Our task is to find the share of Ge replaced by Si for which the bulk modulus of NbCoGe (half-Heusler) comes to 207.1 GPa, allowing a deviation of 0.5 GPa. The calculations are done with r2SCAN in VASP. The available settings are 0, 25, 50, 75 and 100 %. Any answer therefore has to be one of these values.

At 0 %, the starting point, the calculation yields 196.7 GPa. With the starting setting at one extreme and its result too low, the remaining options all lay in one direction. Following that direction, 25 % was run next and gave 199.4 GPa.

A linear estimate from the last two runs puts the target at roughly 96 %. The nearest setting available is 100 %, and the run there yields 206.9 GPa. This result meets the target within the tolerance, so we stopped the search at this point.